The question here is which of 12 crystals that contain cobalt has a Fermi velocity of 2.1 ×10⁵ m/s to within 0.1 ×10⁵ m/s. We calculate the Fermi velocity candidate by candidate with revPBE, using GPAW 26.7.0. The crystal structures had been relaxed with PBE before these calculations.

We start from the mean atomic mass, known in advance for all candidates:

| candidate | structure | mean atomic mass (u) |
|---|---|---|
| AlCoRuSn | P4mm | 76.42 |
| GaFe2Co | P4/mmm | 60.09 |
| TiVCo2 | Pmm2 | 54.17 |
| Co2NiIr | Pmmm | 92.19 |
| FeCoB2 | Amm2 | 34.10 |
| FeCo2Pd | P4mm | 70.03 |
| Co2Cu | P4/mmm | 60.47 |
| FeCoPt2 | F-43m | 126.23 |
| MnCoPd2 | Pmmm | 81.68 |
| FeCoNi2 | F-43m | 58.04 |
| Fe2CoPd | P-6m2 | 69.26 |
| ZnFe2Co | P4/mmm | 59.00 |

For crystals that contain cobalt, earlier results indicate that the Fermi velocity is mostly higher where the mean atomic mass is higher. We rely on this when choosing candidates.

1. We begin with MnCoPd2, whose Fermi velocity comes out at 3.1 ×10⁵ m/s.
2. To bring the result down, we pick a crystal with a lower mean atomic mass, namely TiVCo2 (54.17 u), and obtain 2.3 ×10⁵ m/s.
3. Since the value is too high, the next candidate should have a lower mean atomic mass. We chose FeCoB2, with 34.10 u, and found 2.1 ×10⁵ m/s.

This is within the tolerance of the target value, so this crystal is the one we were looking for, found after three runs.